### A target elastic constant C44 among crystals that contain oxygen

There are 11 crystals that contain oxygen to choose from. We want an elastic constant C44 of 85 GPa, with a tolerance of 3 GPa. MACE 0.3.16 computes one candidate at a time with MACE-MPA-0. The formation energy of every candidate is known from earlier calculations. It is shown below.

```
candidate,structure,formation energy (eV/atom)
LaYCu2Te2O2,P4mm,-1.917
Sc2CdPbO6,P-6m2,-2.096
CdPbO3,cubic perovskite,-0.599
NaAg7O4,R-3m,-0.333
MgCu2SiO4,P-3m1,-1.522
Zr2GeO6,P-3m1,-2.698
Ba3Zr2TiO9,P4/mmm,-3.314
MgCd4O5,R-3m,-1.459
SrPbO2,P-3m1,-1.916
MgHgO2,P3m1,-1.493
BaSrRu2O6,Fm-3m,-1.870
```

We limit the rule to crystals that contain oxygen. For these, earlier results show that a higher formation energy mostly means a lower elastic constant C44. The next candidate is chosen accordingly.

SrPbO2 is calculated first. Its elastic constant C44 is 21 GPa. The result lies below the target. So we move to a lower formation energy. Ba3Zr2TiO9, with -3.314 eV/atom, gives 85 GPa. This matches the target of 85 GPa. The crystal sought is found after two runs.